Of 14 crystals of space group Pmm2, which reaches a maximum zone-centre phonon frequency without LO shift of 437 cm⁻¹, within 20 cm⁻¹? Calculations with PBEsol in VASP 6.6.1 answer this, one candidate at a time. The table gives the bulk modulus of every candidate from earlier calculations.

| candidate | bulk modulus (GPa) |
|---|---|
| Zn4TeSeS2 | 66.62 |
| In4SbP2N | 65.94 |
| BaSrZrTiO6 | 147.11 |
| GeSnTeSe | 42.52 |
| Si11Ge | 91.80 |
| PtIrW2 | 349.12 |
| Ga4SbAs3 | 62.69 |
| B4SbAsP2 | 142.54 |
| Al4SbAs2P | 69.90 |
| Al4Bi2SbP | 54.09 |
| Al4SbAs3 | 66.49 |
| GeSn2C | 72.88 |
| Al2InAuP4 | 82.39 |
| BaSrZr2O6 | 155.20 |

The choice is guided by earlier results for crystals of space group Pmm2: a higher bulk modulus usually comes with a higher maximum zone-centre phonon frequency without LO shift.

1. Starting with B4SbAsP2 gives a maximum zone-centre phonon frequency without LO shift of 733 cm⁻¹.
2. The value lies above the target, so GeSnTeSe is chosen for its lower bulk modulus, 42.52 GPa. It yields 159 cm⁻¹.
3. Following a linear estimate, the target should lie at a bulk modulus of about 90.96 GPa. No remaining crystal is closer to this than Si11Ge, at 91.80 GPa. Its result is 504 cm⁻¹.
4. Drawing a straight line through the two most recent results points to a bulk modulus of roughly 82.23 GPa. Among the candidates left, Al2InAuP4 lies closest, at 82.39 GPa, and its calculation returned 424 cm⁻¹.

This is within the tolerance, and the search stops at this crystal after four runs.